Here the aim is to adjust the biaxial strain in the (110) plane until the maximum zone-centre phonon frequency without LO shift of Rb2CaH4 (I4/mmm) comes within 2.00 cm⁻¹ of 1170.62 cm⁻¹. Each run is a calculation with r2SCAN in GPAW. In the present case, a calculation can be run at -3, -2, -1 and 0 % only.

A first calculation is made at -1 %. The result is 1185.43 cm⁻¹.

We are above the target, and from one result we cannot yet tell the direction. We therefore calculate at 0 % as well, with the result 1171.87 cm⁻¹. Since this value is close enough to the target of 1170.62 cm⁻¹, the search is complete. It took two runs.